Runs with PBEsol in Quantum ESPRESSO are used to determine the strain along [0001] under uniaxial stress at which AlGaInN3 (P3m1) has a mean nearest-neighbour distance of 1.9654 Å, within 0.0020 Å. Calculations are available only at -2.4, -1.2, 0, +1.2 and +2.4 %.

The first run, at +1.2 %, gives 1.9587 Å. At this stage the result is too low. It is known that stretching a crystal usually moves its atoms apart, so the search moved to +2.4 %, which gave 1.9663 Å. This meets the target within the tolerance, so the search is complete after two runs. An interpolation between the runs puts the point of exactly 1.9654 Å at roughly +2.26 %.